**Biaxial strain in the (001) plane as a control parameter for the density of MnFeCoNi5 (Pmm2)**

The target is a density of 8.532 g/cm³ for MnFeCoNi5 (Pmm2), with an accepted deviation of 0.006 g/cm³. The required biaxial strain in the (001) plane is found from a series of MACE-MPA-0 calculations in MACE. No setting other than -0.5, 0, +0.5 and +1 % can be used in a run.

Starting at 0 %, the first result is 8.490 g/cm³.

The next setting is -0.5 %, since the value so far is too low and stretching a crystal usually lowers its density. The run with -0.5 % returns 8.528 g/cm³. This result is accepted as within the tolerance, and the search is concluded.